Search for the share of Cl replaced by Br at which NbCl4 (C2/m) reaches a target formation energy

Runs with r2SCAN+D3(BJ)-ATM in the unnamed plane-wave code determine at which share of Cl replaced by Br the formation energy of NbCl4 (C2/m) comes to -1.6042 eV/atom, within 0.0200 eV/atom. Runs are possible only at the following settings: 0, 37.5, 62.5, 87.5 and 100 %.

First run at 62.5 %: -1.3825 eV/atom. Too high, with no direction known from one run. A second run at 100 % yields -1.2766 eV/atom.

The change was in the wrong direction. A run at 37.5 % yields -1.4632 eV/atom. The last step went the right way but not far enough. At 0 % the result is -1.5960 eV/atom. The result is within the tolerance, and the search stops.

The following table collects the runs in the sequence in which they were performed.

| share replaced (%) | formation energy (eV/atom) |
|---|---|
| 62.5 | -1.3825 |
| 100 | -1.2766 |
| 37.5 | -1.4632 |
| 0 | -1.5960 |